Electron affinity among films that contain sulfur

Here the target is an electron affinity of 3.12 eV, within 0.08 eV. There are 12 films that contain sulfur to choose from. We work through them one at a time with WC in SIESTA 5.4.2. The calculations used structures already relaxed with a different method, PBEsol. We start from known values. Earlier calculations give the band gap listed here for each candidate.

| candidate | crystal structure | film | band gap (eV) |
|---|---|---|---|
| Pb2SeS(11-20) | R-3m | 4.2 Å | 1.66 |
| CdSbS2Br(010) | C2/m | 3.9 Å | 2.47 |
| Na2SO4(001) | Fddd | 12.3 Å | 5.05 |
| Rb2K3Bi5S10(11-20) | – | 10 Å, Rb at the surface | 1.20 |
| Mg2Zn3S5(11-20) | R3m | 7.7 Å | 3.07 |
| HgS(110) | zinc blende | 10.4 Å | 0.77 |
| TiCu4S4(001) | I-42m | 10.5 Å | 0.91 |
| ZnCd2SeS2(100) | Imm2 | 8.1 Å | 1.98 |
| PdSeS(100) | Pca2_1 | 5.8 Å | 0.72 |
| ZnBe3Se2S2(11-20) | R3m | 5.4 Å | 1.71 |
| KBiS2(11-20) | – | 10 Å, K at the surface | 1.17 |
| ZnCd3Se3S(010) | Cm | 6.2 Å | 2.12 |

We use a rule from earlier results for films that contain sulfur. A larger band gap usually comes with a smaller electron affinity. This guides the choice.

Na2SO4(001) comes first. Its electron affinity is 1.80 eV. The result is below the target. We move to Mg2Zn3S5(11-20), with a smaller band gap of 3.07 eV. Its result is 3.14 eV. This crystal meets the target of 3.12 eV. The search is complete.